## Search over share of S replaced by Se for a target lattice parameter a in Na3BS3 (C2/c)

Using r2SCAN in VASP 6.6.1, the share of S replaced by Se is varied until the lattice parameter a of Na3BS3 (C2/c) lies within 0.030 Å of 11.900 Å. The available settings were limited to 0, 33.3, 66.7, 83.3 and 100 %.

Starting at 83.3 %, the calculation gives 12.205 Å.

The result lies above the target. To find out which way to move, the next run is made at 66.7 %, which gives 12.099 Å.

The last two runs, joined by a straight line, point to about 36 %. The run is made at 33.3 %, the nearest available setting, with a result of 11.911 Å.

The run at 33.3 % gives 11.911 Å, which meets the target of 11.900 Å, after three runs in all.